# Tuning the band gap of BaH2 (Pnma) through the strain along [100] under uniaxial stress

Using HSE06@PBE in GPAW, we seek the strain along [100] under uniaxial stress for which the band gap of BaH2 (Pnma) comes to 3.78 eV, allowing a tolerance of 0.02 eV. All structures had previously been relaxed with PBEsol, a different method from the one used for the properties. Only the settings -2.4, -1.2, 0, +1.2 and +2.4 % were available for the calculations, and any answer must be drawn from them.

We begin at 0 %, which yields 3.66 eV. The result lies below the target, and with only one run the direction is unknown, so a second run follows at -1.2 %, giving 3.56 eV.

From the last two runs, a linear estimate puts the target at roughly +1.4 %. At +1.2 %, the closest setting available, the result is 3.73 eV. Following a linear estimate of about +1.9 % from the last two runs, we take the closest available setting, +2.4 %, which gives 3.77 eV. The result falls within the tolerance, which ends the search after four runs.